To find where the minimum direct gap of GaInS3 (Cm) comes to 1.288 eV, within 0.020 eV, we vary the biaxial strain in the (010) plane and calculate each setting with LDA in GPAW 26.7.0. Only the settings -0.75, 0, +0.75 and +1.5 % are available for calculation.

The search opens at 0 % with a result of 1.174 eV. We are below the target but cannot yet tell which way to move, so the next run uses +0.75 % and returns 1.064 eV. A straight line through the last two runs reaches the target at about -0.78 %. The nearest available setting is -0.75 %, and it gives 1.279 eV. This result lies close enough to the target of 1.288 eV, and the search ends after three runs.